For Zr2HfTiO8 (Cm), the question is at which biaxial strain in the (010) plane the mean nearest-neighbour distance reaches 2.0133 Å, within 0.0008 Å. Calculations with PBEsol in GPAW 26.7.0 answer it one run at a time. The calculations can only be carried out at a fixed set of settings, namely -0.75, 0, +0.75 and +1.5 %.

We begin at 0 %, which gives 2.0037 Å.

It is known that stretching a crystal usually moves its atoms apart. Because the result obtained so far is too low, the next run uses +1.5 %, and it yields 2.0128 Å.

This is close enough to the target of 2.0133 Å, so the search stops after two runs.